## Search over strain along [111] under uniaxial stress for a chosen volume per atom in Cu (fcc)

Question: at which strain along [111] under uniaxial stress does the volume per atom of Cu (fcc) reach 10.982 Å³, within 0.006 Å³? Answered by calculations with LDA in VASP 6.6.1. Available settings for the runs: 0, +0.8, +1.6 and +2.4 %. No other values can be run.

Initial setting +2.4 %. Result: 11.065 Å³. With the value too high, +1.6 % is taken next, since stretching a crystal usually gives it more volume. Obtained: 11.020 Å³. From a linear estimate through the last two points, the target lies at about +0.92 %. The nearest setting available is +0.8 %, which gives 10.979 Å³. That meets the target 10.982 Å³ within tolerance. Search stopped after three runs.